Among 9 crystals that contain manganese, we look for a density of states near the Fermi level of 0.969 states/eV per atom within 0.030 states/eV per atom. Candidates are run one after another, with PBEsol in Quantum ESPRESSO 7.5. Earlier calculations give the volume per atom of each candidate. They are listed below.

| candidate | volume per atom (Å³) |
|---|---|
| V2MnNi (P4/mmm) | 11.575 |
| MnSb (NiAs type) | 19.094 |
| Mn2TlS2 (I4/mmm) | 17.164 |
| Mn3NiP (P4/mmm) | 14.319 |
| MnFeCoNi (P2/m) | 10.354 |
| Mn2Ni3Pt3 (Pmmm) | 12.693 |
| MnSn (P2_13) | 16.419 |
| Mn3Cu3Sb2As (P3m1) | 17.069 |
| MnAs (Pnma) | 13.636 |

Earlier results show a trend for crystals that contain manganese. A larger volume per atom usually comes with a lower density of states near the Fermi level. We choose candidates with this in mind. The search begins with MnSn. The result is 0.568 states/eV per atom. Too low. Next is Mn2Ni3Pt3, whose volume per atom is smaller, at 12.693 Å³. The result is 0.954 states/eV per atom. The result meets the target of 0.969 states/eV per atom, so this is our crystal.